The aim was to find the pressure that brings the lattice parameter a of Na2PdC2 (P-3m1) to 4.126 Å, within 0.030 Å. The calculations used r2SCAN in GPAW. The calculations are limited to 0, 2.5, 5 and 10 GPa.

The initial run at 10 GPa resulted in 4.076 Å. So far the result is too low. It is known that pressure usually shortens the lattice parameters. The search therefore moves to 5 GPa. There the value is 4.220 Å. The search ends without a suitable setting. The neighbouring settings 5 GPa and 10 GPa bracket the target of 4.126 Å. Both results lie outside the tolerance. The nearer result is 4.076 Å, obtained at 10 GPa. Linear interpolation places the target at about 8.3 GPa.